Candidates for a given minimum direct gap among crystals of space group P3m1

The question addressed is which of 10 crystals of space group P3m1 has a minimum direct gap of 4.748 eV, within 0.070 eV. The minimum direct gap is calculated one candidate at a time with LDA in GPAW 26.7.0.

For each candidate, the volume per atom has been determined in earlier calculations. These values are collected in the table below.

| candidate | volume per atom (Å³) |
|---|---|
| Cd5HgTe6 | 32.665 |
| InH2N | 12.090 |
| Al2BP3 | 17.124 |
| Mg3TeS2 | 24.931 |
| Zn3CdS4 | 19.715 |
| W2Te3Se | 22.684 |
| Ga2InN3 | 12.598 |
| SrAlGeH | 18.211 |
| AlH2N | 9.251 |
| CdHgS2 | 24.218 |

Earlier results for crystals of space group P3m1 show that those with a larger volume per atom mostly have a smaller minimum direct gap. This trend is used to guide the choice of candidates.

A first calculation was made for Al2BP3, giving 1.292 eV. Since the result was too low, InH2N was chosen next for its smaller volume per atom of 12.090 Å³. A value of 1.914 eV was obtained. The value is too low. The search moves to a smaller volume per atom. For AlH2N, with 9.251 Å³, the result is 4.747 eV. This crystal is therefore taken to be the one sought, and the search is concluded after three runs.